Picking one of the crystals of four elements by its formation energy

The question here is which of 14 crystals of four elements has a formation energy of -0.937 eV/atom, within 0.080 eV/atom. The formation energy is calculated with PBEsol in Quantum ESPRESSO 7.5, one candidate at a time.

The mean atomic mass of each candidate is already known and is listed below.

| candidate | mean atomic mass (u) |
|---|---|
| CuAgAs2S2 (Pmn2_1) | 64.23 |
| TiAlCoPt (Pmmm) | 82.22 |
| Ca2LaPC (P4mm) | 52.41 |
| YAlB2N4 (P3m1) | 24.19 |
| Sr3TiSnO7 (I4mm) | 45.12 |
| TiV2AgO6 (Cm) | 35.36 |
| MnFeCoNi (P3m1) | 57.10 |
| MnMoCN (P-6m2) | 44.23 |
| TaWCN (P4/mmm) | 97.70 |
| MgZnCd2S4 (P3m1) | 55.34 |
| Li3Ni3AgO8 (R-3m) | 28.85 |
| ZrTi2NbSi4 (Pmm2) | 49.03 |
| Nb2CoCuSn2 (P3m1) | 90.95 |
| ScAlInN3 (P3m1) | 38.13 |

Earlier results for crystals of four elements show that those with a higher mean atomic mass mostly have a higher formation energy, so I used that to guide the choice. Starting with Ca2LaPC, the result was -0.449 eV/atom. That is too high, so the next candidate has a lower mean atomic mass: ScAlInN3, with 38.13 u. It gave -1.009 eV/atom. That matches the target of -0.937 eV/atom within the tolerance, so this is the crystal I was looking for. It took two runs to find it.